Among 13 crystals that contain tin, which one has a formation energy of -1.278 eV/atom, within 0.100 eV/atom? To answer this, we calculate the formation energy with MACE-MPA-0+D3(BJ) in MACE, one candidate after another.

The table below gives the volume per atom of each candidate, taken from earlier calculations.

```
candidate,structure,volume per atom (Å³)
SiGeSn,C2/m,25.1
MgSn5O6,P4mm,17.9
CdSnO3,R32,13.1
Ba3Hf2SnO9,P-3m1,14.5
Ga8GeSnO16,P-1,11.5
ZnHgSnTe3,Cm,34.3
Hg2GeSnAs3P,P1,25.7
Ca2TiSnO6,Fm-3m,12.4
MgSn3O4,P4mm,17.7
HfSn2Se6,C2/m,25.3
Sr3SnO,Pm-3m,26.5
SnSiO4,C222_1,16.0
SnSiO4,C2/c,18.0
```

The choice is guided by a trend. For crystals that contain tin, those with a larger volume per atom mostly show a higher formation energy.

First, Ca2TiSnO6 is calculated. Its formation energy is -2.835 eV/atom. Too low. We move to a larger volume per atom and select SiGeSn, with 25.1 Å³. There the value is 0.078 eV/atom. On a linear estimate, the target corresponds to a volume per atom of about 19.2 Å³. The nearest remaining candidate is SnSiO4 (C2/c), with a volume per atom of 18.0 Å³. It yields -2.191 eV/atom. This search closes without a result after three runs. Its guiding rule and the values found so far point to a volume per atom above 18.0 Å³ and below 25.1 Å³. No candidate left untried lies in that window. The best approach was -2.191 eV/atom, for SnSiO4 (C2/c).